# Screening of crystals that contain tungsten by density of states near the Fermi level

Using revTPSS in VASP 6.6.1, the density of states near the Fermi level of 9 crystals that contain tungsten is calculated one candidate at a time until one lies within 0.009 states/eV per atom of 0.343 states/eV per atom. The structures used here had been relaxed with rev-vdW-DF2 in a previous step. The mean atomic mass of each candidate is already known and is listed below.

```
candidate  structure  mean atomic mass (u)
TiW2Se3S3       P3m1                    83
TaWTe3S         P3m1                   130
ReWTe4         P-6m2                   147
WSnTe4         P-6m2                   135
TaWTe4         P-6m2                   146
ZnWPb2O5        P3m1                    83
NbWTe4         P-6m2                   131
TaWTe2Se2      P-6m2                   130
VWSe2S2         P3m1                    76
```

For crystals that contain tungsten, earlier results indicate that the density of states near the Fermi level is mostly higher where the mean atomic mass is higher. The choice of candidates follows this.

The search begins with VWSe2S2. Its density of states near the Fermi level is 0.237 states/eV per atom. The value is too low, so we turn to TiW2Se3S3, whose mean atomic mass is higher at 83 u. Its result is 0.346 states/eV per atom. The target of 0.343 states/eV per atom is met by TiW2Se3S3, with 0.346 states/eV per atom. The search took two runs.